Which of 10 crystals of space group I-42d has a transverse speed of sound of 4.72 km/s (tolerance 0.06 km/s)? Candidates are evaluated sequentially with PET-OMAD-S in UPET.

For each candidate, the volume per atom is available from earlier calculations and is given in the table below.

| candidate | volume per atom (Å³) |
|---|---|
| MgCdO2 | 13.9 |
| ScInN2 | 14.8 |
| Ga2BiP | 25.0 |
| CdGeP2 | 22.1 |
| GaAgTe2 | 30.0 |
| CdSiAs2 | 23.7 |
| GaAlN2 | 10.9 |
| LiAlS2 | 19.5 |
| InAgS2 | 23.9 |
| MgSnAs2 | 27.6 |

Previous results for crystals of space group I-42d establish a tendency for the transverse speed of sound to be lower where the volume per atom is larger. The search makes use of this.

The first calculation, for CdSiAs2, yields 2.48 km/s. The value falls short of the target. GaAlN2, whose volume per atom is smaller at 10.9 Å³, is calculated next. It gives 4.75 km/s. GaAlN2 meets the target with 4.75 km/s (target 4.72 km/s), after two runs.